Reaching a target volume per atom in Mo (bcc) by varying the pressure

To find the pressure at which Mo (bcc) has a volume per atom of 14.5 Å³, within 0.1 Å³, a series of PBEsol calculations was run in VASP. Only the settings 0, 5, 10 and 20 GPa were available for the runs.

At 0 GPa, the first calculation gives a value of 15.3 Å³. At this point the result is too high. It is known that pressure lowers the volume per atom. This points the search toward 5 GPa, where the value is 15.1 Å³. A linear estimate from the last two results places the target near 20.0 GPa, so the next run is at 20 GPa, the closest available setting. It yields 14.4 Å³. That value is close enough to the target of 14.5 Å³, and no further runs are needed.